The band gap of Si2GeO6 (C222) should reach 4.692 eV, within 0.010 eV. The biaxial strain in the (100) plane needed for this is found from PBE+D3(BJ) calculations in VASP. Structural relaxation preceded these calculations and used PBEsol. Calculations are available only at the following settings: -2, -1, 0, +1 and +2 %.

The search begins at +1 %, with a result of 4.526 eV. Since the value is too low and its trend unknown, a second run is made at −1 %. It yields 4.697 eV. This is within the tolerance, which ends the search after two runs.